Our goal is a crystal with a density of 4.700 g/cm³, within 0.200 g/cm³, among 13 crystals that contain phosphorus. With PET-OMat-S in UPET, we calculate one candidate at a time until we find one. We can use the mean atomic mass, which is already known for all candidates, and which the table below lists.

| candidate | structure | mean atomic mass (u) |
|---|---|---|
| In3BAs2P2 | Pm | 71 |
| Al3GaIn4As4P4 | P1 | 65 |
| Ga5SbAs2P4 | Cm | 62 |
| Au4As5P | Cm | 119 |
| Al2Ga2AsP3 | Cm | 45 |
| CaZrPd4P4 | C2/m | 68 |
| Ca2Cu6P5 | I4/mmm | 47 |
| Ga4SbAs2P | R3m | 73 |
| AlIn4As4P | Cm | 82 |
| KNiPS4 | P4_2/mnm | 37 |
| In2CdSnAs2P2 | Fmm2 | 84 |
| K4BeP2 | R-3m | 32 |
| Ga4SbAsP2 | Amm2 | 67 |

Among crystals that contain phosphorus, earlier results show that the density is mostly higher when the mean atomic mass is higher, which gives us a sensible order in which to test the candidates.

The first candidate is Ga5SbAs2P4, and the calculation gives 4.456 g/cm³. The result lies below the target. Following the rule of thumb, we pick a crystal whose mean atomic mass is higher, namely Ga4SbAsP2 (67 u), and obtain 4.691 g/cm³. The search among the crystals is complete, since this one meets the target of 4.700 g/cm³.